The aim is a density of 13.161 g/cm³ (tolerance 0.030 g/cm³) for ZrHf5N6 (P-6m2), to be reached by adjusting the biaxial strain in the (0001) plane. All runs are carried out with VASP at the r2SCAN level. Only the settings -3, -2, -1 and 0 % can be used for runs.

At -1 %, a value of 12.938 g/cm³ is obtained.

The current value being too low, the next setting is taken on the side indicated by the fact that stretching a crystal usually lowers its density. At -2 %, 13.142 g/cm³ is found. The tolerance is met, and no further runs are needed. In all, two runs were made.